The mean nearest-neighbour distance of Si2GeSn3N8 (Pm) should come to 1.843 Å (tolerance 0.001 Å). The biaxial strain in the (010) plane is varied, and each setting is calculated with SevenNet-0 in SevenNet 0.13.0. We can set up runs at -1.6, -0.8, 0, +0.8 and +1.6 % and at no other setting.

Starting at 0 %, the calculation gives 1.847 Å. So far the value is too high. Known from physics: stretching a crystal usually moves its atoms apart. Next run uses -1.6 % and gives 1.838 Å.

Drawing a straight line through the two latest results points to roughly -0.71 %. At -0.8 %, the nearest setting, the value is 1.843 Å. Target reached, and the search ends after three runs.